Among 11 films that contain aluminium, one with an ionisation energy of 5.24 eV, within 0.02 eV, is sought. Candidates are calculated one at a time with PBE+D3(BJ) in GPAW. Before these calculations, all structures had been relaxed with PBEsol.

For each candidate, the band gap is known from earlier calculations:

```
candidate	crystal structure	film	band gap (eV)
AlGa2N3(010)	Imm2	18.9 Å	2.2
Li3AlGa2O6(010)	C2/m	4.3 Å	2.1
AlCuTe2(110)	I-42d	8.5 Å	0.9
AlInAsP(11-20)	R3m	12.2 Å	1.1
AlGa2BAs4(11-20)	P3m1	7.7 Å	1.1
AlInP2(11-20)	R3m	10.0 Å	1.1
Al3Sb2As(11-20)	P3m1	10.6 Å	0.6
GaAlAs2(11-20)	R3m	14.0 Å	0.8
AlGaInP3(010)	Imm2	5.9 Å	0.4
AlGaInSb3(010)	Imm2	4.4 Å	0.9
Al2PN(11-20)	R3m	8.6 Å	0.7
```

The choice is guided by earlier results for films that contain aluminium: where the band gap is larger, the ionisation energy is mostly higher as well.

Calculated first, AlCuTe2(110) gives 5.00 eV. That is too low, so a crystal with a larger band gap comes next: AlInAsP(11-20), with 1.1 eV. It gives 5.02 eV. The value is too low, so Li3AlGa2O6(010) is tried next for its larger band gap of 2.1 eV. It gives 5.23 eV. Being close enough to 5.24 eV, this crystal ends the search.